Choosing the biaxial strain in the (110) plane for a target static permittivity in LaCuSO (P4/nmm)

We want to know at what biaxial strain in the (110) plane the static permittivity of LaCuSO (P4/nmm) comes to 25.44, give or take 0.10. To find out, we run PBE in VASP. The available settings are 0, +0.5, +1 and +1.5 %. Nothing in between can be computed.

Our starting point is +1.5 %, with a result of 27.32.

The first run used the setting at one end of the range, and its result was already too high. That leaves only the settings on one side, so the next run uses +1 %, which gives 26.23.

A linear estimate from the last two runs points to about +0.64 %. We take +0.5 %, the closest available setting, and get 25.40.

This is within the tolerance of the target, so the search stops here.